A search over biaxial strain in the (100) plane for the wanted density of PdIrSiGe (Pm)

Take PdIrSiGe (Pm). We change its biaxial strain in the (100) plane until the density is 11.06 g/cm³, within 0.03 g/cm³. The calculations are MACE-MPA-0, done in MACE 0.3.16. The catch is that runs exist for -2.4, -1.2, 0, +1.2 and +2.4 % and for nothing in between.

First try: 0 %. That gives 10.76 g/cm³.

Right now we are too low. From physics, stretching a crystal usually lowers its density. So the next run should use -2.4 %. That run gives 11.07 g/cm³.

This is close enough to 11.06 g/cm³. We are done, after two runs.

For exactly 11.06 g/cm³, interpolation between the runs points to about -2.32 %.